### Finding a target effective hole mass among crystals that contain gallium

The task: find, among 10 crystals that contain gallium, one with an effective hole mass of 0.27 mₑ, to within 0.01 mₑ. Each candidate is calculated separately with GLLB-SC in GPAW 26.7.0. These calculations start from structures relaxed with PBE+D3(BJ).

Each candidate's minimum direct gap has been calculated before. The values are listed below.

```
candidate           minimum direct gap (eV)
Ga2TeSe (Cm)                            1.3
GaInTeSe (Cm)                           0.8
GaInSeS (P3m1)                          1.4
GaInSe2 (P6_3mc)                        1.0
GaSe (P6_3mc)                           1.5
Ga2SeS (P-6m2)                          1.9
Ga2TeSe (P-6m2)                         0.5
GaIn3Se3S (P3m1)                        1.1
Ga2In6Se5S3 (P3m1)                      1.1
Ga4TeSe2S (P2/m)                        1.5
```

In crystals that contain gallium, minimum direct gap and effective hole mass mostly rise together: a larger minimum direct gap goes with a larger effective hole mass. Earlier results show this, and we use it here.

The first candidate is Ga4TeSe2S. Its effective hole mass comes out at 0.29 mₑ. Above the target. Next candidate: GaInSeS, with a smaller minimum direct gap of 1.4 eV. Result: 0.33 mₑ. This is further from the target, not closer. So minimum direct gap does not explain everything. The search continues after GaInSeS. Since the result is too high, we choose a crystal with a smaller minimum direct gap. This is Ga2In6Se5S3, at 1.1 eV. Its result is 0.28 mₑ. This is the crystal we wanted. It took three runs.